## Finding the strain along [11-20] under uniaxial stress that gives HgSiPN (P3m1) the wanted volume per atom

Task: find the strain along [11-20] under uniaxial stress at which the volume per atom of HgSiPN (P3m1) reaches 17.69 Å³, within 0.01 Å³. Each trial is a PBE calculation in Quantum ESPRESSO. Runs can only be set up at the following settings: -1.5, -0.75, 0, +0.75 and +1.5 %.

The search begins at 0 %, which gives 17.72 Å³. So far the result is too high, and it is known that stretching a crystal usually gives it more volume. The search therefore continues with -1.5 % and obtains 17.58 Å³. With the target between the values at -1.5 % and 0 %, a run at -0.75 %, which lies between them, gives 17.65 Å³. In the end, neither -0.75 % nor 0 % gives a result within the tolerance, although 17.69 Å³ lies between their results and the two settings are neighbours. The closer one is 0 %, at 17.72 Å³. A straight line through both results hits the target near -0.32 %.